The question here is which of 12 crystals that contain zinc has a Debye temperature of 142.92 K, within 20.00 K. The Debye temperature is calculated with MACE-MPA-0 in MACE 0.3.16, one candidate at a time.

The mean nearest-neighbour distance of each candidate is known from earlier calculations and is listed below.

| candidate | mean nearest-neighbour distance (Å) |
|---|---|
| ScZnAu6 (Cm) | 2.903 |
| TiZn2GeO6 (R3) | 1.923 |
| MgZnCdO3 (C2/m) | 2.133 |
| Zn2GaAgS4 (Ama2) | 2.341 |
| ZnSnSe2 (R-3m) | 2.801 |
| Zn2HgSeS2 (P3m1) | 2.431 |
| Zn3Be3Te2Se3S (P31m) | 2.329 |
| Lu2ZnS4 (spinel) | 2.478 |
| MgZn2HgO4 (Cm) | 2.033 |
| Zn2TeSe (P2) | 2.571 |
| MgZn3Si4O12 (C2) | 1.711 |
| ZrZnCu2Se4 (I-42m) | 2.474 |

For crystals that contain zinc, earlier results suggest that a larger mean nearest-neighbour distance usually comes with a lower Debye temperature, and the search follows this.

The first candidate is Zn3Be3Te2Se3S, whose Debye temperature comes out at 301.12 K. Since the result exceeds the target, the next choice is ZnSnSe2, whose mean nearest-neighbour distance of 2.801 Å is larger. It yields 197.45 K. The result lies above the target, so the search moves to a larger mean nearest-neighbour distance. ScZnAu6, at 2.903 Å, gives 142.40 K. This crystal meets the target of 142.92 K, and the search stops after three runs.